## Finding among crystals that contain silicon a crystal with a given band gap

The target is a band gap of 1.862 eV, within 0.100 eV, and the candidates are 8 crystals that contain silicon. Calculations with r2SCAN in GPAW are run for one candidate after another. The crystal structures used here were relaxed beforehand with PBE+D3(BJ). Each candidate's mean atomic mass is already known. The table below lists these values.

| candidate | mean atomic mass (u) |
|---|---|
| Cr2SiGeTe6 (R3) | 97 |
| SiS2 (Ibam) | 31 |
| CrSiTe3 (R-3) | 93 |
| ZnSiN2 (P-6m2) | 30 |
| SiSeS (P3m1) | 46 |
| Si2CO2 (I-4m2) | 20 |
| SiTe2 (Ibam) | 94 |
| SiTe2 (CdI2 type) | 94 |

Among crystals that contain silicon, a higher mean atomic mass has mostly gone with a smaller band gap in earlier results. This trend guides the choice of candidates.

Starting with SiTe2 (CdI2 type), the calculated band gap is 0.000 eV.

The result is below the target. The search therefore moves to a crystal with a lower mean atomic mass, SiSeS (46 u), which gives 0.905 eV.

To bring the value up, the next candidate should have a lower mean atomic mass. The choice is Si2CO2, at 20 u, which gives 3.296 eV.

By a straight line through the two latest results, the target lies near a mean atomic mass of 36 u. So next is SiS2, at 31 u: 2.994 eV.

At this point the workflow stops. The rule used to choose candidates, together with the results gathered, places the wanted mean atomic mass between 31 u and 46 u. None of the candidates not yet computed has a value in that interval, so no further run is started. The nearest result was that of SiSeS, 0.905 eV.